The task is to find the strain along [100] under uniaxial stress at which the mean nearest-neighbour distance of ZrHf2TiSi4 (Pm) reaches 2.5661 Å, within 0.0020 Å. This is answered by calculations with SevenNet-0 in SevenNet. Runs are possible at -4.5, -3, -1.5 and 0 %, and at no intermediate or other setting.

The first run, at -3 %, gives 2.5449 Å.

The result so far is too low, and since stretching a crystal usually moves its atoms apart, the setting -1.5 % is the appropriate next step. It gives 2.5567 Å.

A linear estimate from the last two results places the target at about -0.3 %. The closest setting available, 0 %, gives 2.5655 Å.

This result is acceptable within the tolerance, which ends the search.